# Band gap across crystals that contain gallium: searching for a target value

Out of 8 crystals that contain gallium, the goal is one with a band gap of 3.28 eV, within 0.10 eV. Candidates are calculated one after another with GLLB-SC in GPAW 26.7.0. The crystal structures were relaxed beforehand with PBE, not with the method used for these values. Here are the candidates with their mean atomic mass, which is known beforehand.

| candidate | mean atomic mass (u) |
|---|---|
| Ga2TeS (Ima2) | 74.8 |
| ZnGa2S4 (Aem2) | 47.6 |
| AlGa2SbAs2 (I-4m2) | 73.0 |
| GaN (NiAs type) | 41.9 |
| Ga2O3 (C2/m) | 37.5 |
| Ga3AlN4 (P3m1) | 36.5 |
| ScAlGaN3 (P3m1) | 30.6 |
| GaCuPCl (R3m) | 49.9 |

What helps in picking candidates is that, for crystals that contain gallium, earlier results mostly pair a higher mean atomic mass with a smaller band gap. Starting with Ga2O3, the result is 4.19 eV. That is too high, so the next candidate should have a higher mean atomic mass: ZnGa2S4, with 47.6 u. It gives 3.23 eV. So this crystal is the one, found after two runs.